Here we look for a crystal among 12 crystals of three elements with a maximum zone-centre phonon frequency without LO shift of 232.56 cm⁻¹, within 20.00 cm⁻¹, calculating the maximum zone-centre phonon frequency without LO shift with PBEsol in VASP candidate by candidate. The mean nearest-neighbour distance of each candidate comes from earlier calculations and is collected in the following table.

| candidate | structure | mean nearest-neighbour distance (Å) |
|---|---|---|
| TiNbSi2 | Cmmm | 2.56 |
| Ti2RuSi2 | P4/mbm | 2.44 |
| TaW2Mo | P4/mmm | 2.75 |
| Ga3InN4 | P3m1 | 1.96 |
| Ta2MoO8 | Cmm2 | 1.89 |
| CrBe2Co | Heusler | 2.29 |
| Sr4P2O | I4/mmm | 2.67 |
| VBO4 | Cmmm | 1.73 |
| NbInO4 | P2/c | 1.95 |
| CaNbO3 | cubic perovskite | 2.17 |
| Ga5As3P2 | Imm2 | 2.39 |
| Ca3Ta2O8 | R-3m | 1.95 |

In earlier results for crystals of three elements, the ones with a larger mean nearest-neighbour distance mostly had a lower maximum zone-centre phonon frequency without LO shift. This serves as a guide for the search.

A first calculation for NbInO4 yields a maximum zone-centre phonon frequency without LO shift of 790.91 cm⁻¹.

That is too high, so the next candidate has a larger mean nearest-neighbour distance: TaW2Mo, with 2.75 Å. It gives 234.93 cm⁻¹.

That is close enough to 232.56 cm⁻¹, which makes this the crystal the search was after.